Among 10 crystals that contain bismuth, the one with an elastic constant C12 of 136.0 GPa, within 3.0 GPa, was sought by calculating one candidate after another with PET-OMat-S in UPET 0.3.1.

The following table gathers the mean nearest-neighbour distance of the candidates, taken from earlier calculations.

```
candidate    structure  mean nearest-neighbour distance (Å)
LaAlBi2O6           R3                                2.090
ScAlBi2O6           R3                                2.036
Cu2BiSb          P-6m2                                2.658
Ga2InBiAs2        P3m1                                2.609
In5Ni2Ag2Bi       P3m1                                2.796
PtBi4           P4/nbm                                2.973
MnRhBiAs          P3m1                                2.600
Li2MgBi         P4/mmm                                3.104
Sc2GaBi3         P-6m2                                2.999
Ag2Au3Bi           R32                                2.933
```

For crystals that contain bismuth, previous results indicate that the elastic constant C12 is mostly lower when the mean nearest-neighbour distance is larger, and the search made use of this. The first candidate is Sc2GaBi3, whose elastic constant C12 comes out as 49.2 GPa. As the result falls short of the target, LaAlBi2O6, with a smaller mean nearest-neighbour distance of 2.090 Å, is calculated next and gives 133.9 GPa. This is the crystal the search was looking for, so no further candidates were examined.